The exercise asked at which biaxial strain in the (0001) plane the volume per atom of Sn2TeSeS2 (P3m1) reached 24.649 Å³, within 0.030 Å³. Calculations with LDA in CP2K were used to answer it. The available settings were -0.75, 0, +0.75 and +1.5 %, and no calculations were made between or beyond them.

The first run, at 0 %, gave 24.458 Å³.

At this stage the value was too low. It is known that stretching a crystal usually gives it more volume. The search therefore continued with +0.75 %, and the result was 24.640 Å³.

The value was within the tolerance of the target, which ended the search.